# Selecting among crystals that contain cobalt by density of states near the Fermi level

A density of states near the Fermi level of 0.766 states/eV per atom, to within 0.030 states/eV per atom, is sought among 10 crystals that contain cobalt. Each candidate in turn is calculated with RPBE in GPAW 26.7.0. The structures used had previously been relaxed with PBE. The search is guided by the mean atomic mass, known for all candidates and given below.

```
candidate	structure	mean atomic mass (u)
NbCo3	P6_3/mmc	67.43
TiAl2Co	P4/mmm	40.19
CdCoO2	P4/mmm	50.84
Fe4Co3Pt	P4/mmm	74.41
CoRu2	CdI2 type	87.02
Al4Co3Rh	Im-3m	48.45
Co2IrSi6	Immm	53.18
BaCoSO	Cmcm	61.08
Fe2Co3Ni3	P-4m2	58.07
Co2RuSi	Heusler	61.76
```

In earlier results for crystals that contain cobalt, a higher density of states near the Fermi level was mostly found where the mean atomic mass was higher. This relation, limited to crystals that contain cobalt, is used to select candidates. The first candidate is Co2RuSi, with a density of states near the Fermi level of 1.022 states/eV per atom. The value is too high. A crystal with a lower mean atomic mass is taken next, Co2IrSi6 (53.18 u), and gives 0.353 states/eV per atom. A straight line through the last two results puts the target at a mean atomic mass of about 58.48 u. Of the candidates left, Fe2Co3Ni3 comes closest (58.07 u), and it gives 0.760 states/eV per atom. The search therefore ends here, after three runs, with this crystal as the answer.